The question considered here is which strain along [110] under uniaxial stress gives AlNi (CsCl type) a mean nearest-neighbour distance of 2.479 Å, to within 0.001 Å. It is answered with MACE-MPA-0 calculations carried out in MACE 0.3.16. The set of settings at which calculations were possible is limited to -2.4, -1.6, -0.8 and 0 %.

Calculated at 0 %, the value is 2.498 Å. The value obtained so far is too high. Since stretching a crystal usually moves its atoms apart, the next run uses -1.6 %, which gives 2.485 Å. A linear estimate from the last two runs places the target near -2.34 %. The closest setting that can be used is -2.4 %, and there the value is 2.479 Å. This lies within the tolerance around the target of 2.479 Å, and the search ends after three runs.

The complete sequence of runs is given in the table that follows, beginning with the earliest.

| strain (%) | mean nearest-neighbour distance (Å) |
|---|---|
| 0 | 2.498 |
| -1.6 | 2.485 |
| -2.4 | 2.479 |